Share of Sb replaced by P as a handle on the volume per atom of Al4SbAs3 (Pmm2)

For Al4SbAs3 (Pmm2), we want the share of Sb replaced by P that gives a volume per atom of 23.81 Å³ within 0.10 Å³. Calculations with PET-MAD-S 1.6 in UPET settle this. Runs are possible only at the following settings: 0, 33.3, 66.7 and 100 %.

Our first run is at 0 %. It yields 24.47 Å³. Starting from an extreme setting gave a value that is too high. That leaves settings on one side only, and the next run, with 33.3 %, gives 23.74 Å³.

The result lies within the tolerance, and the search is done after two runs. Interpolation between the runs gives about 30.1 % for exactly 23.81 Å³.